We want the biaxial strain in the (001) plane at which BaO (rock salt) has a birefringence of 0.0160, to within 0.0030. To find it we run PBEsol in the unnamed plane-wave code at several settings. Calculations can be done at -2.4, -1.2, 0, +1.2 and +2.4 %, and at no other setting.

The first run, at 0 %, gives 0.0000. That is too low, and a single run does not tell us which way to go, so we make a second run at −2.4 %. It gives -0.0302. Fitting a straight line to the last two runs gives an estimate of about +1.3 %. We take +1.2 %, as close as we can get, and obtain 0.0140. That meets the target: at +1.2 % the result is 0.0140, after three runs in total.

For reference, here are all the runs from this entry, in the order they were done.

```
strain (%)  birefringence, extraordinary less ordinary index
0                                                     0.0000
−2.4                                                 −0.0302
1.2                                                   0.0140
```